We searched for the biaxial strain in its plane that brings the mean nearest-neighbour distance of Ga3Se2S (single layer) to 2.442 Å within 0.003 Å, calculating each setting with PBE in GPAW. The available runs are restricted to -1.5, 0, +1.5 and +3 %, and intermediate settings were not computed.

Starting at +3 %, we obtain 2.461 Å. It is known that stretching a crystal usually moves its atoms apart. As the value so far is too high, the search turned to +1.5 %, where the result was 2.447 Å. The change was in the right direction but too small, and the next run, at -1.5 %, goes further. It gives 2.421 Å. Since the results at -1.5 % and +1.5 % bracket the target, the next run was at 0 %, in between. It gives 2.434 Å. The search ends without a match. The settings 0 % and +1.5 % are neighbours, and the target of 2.442 Å falls between their results, yet both miss the tolerance. The closest result, 2.447 Å, comes from +1.5 %. Interpolating linearly between the two suggests about +0.9 %.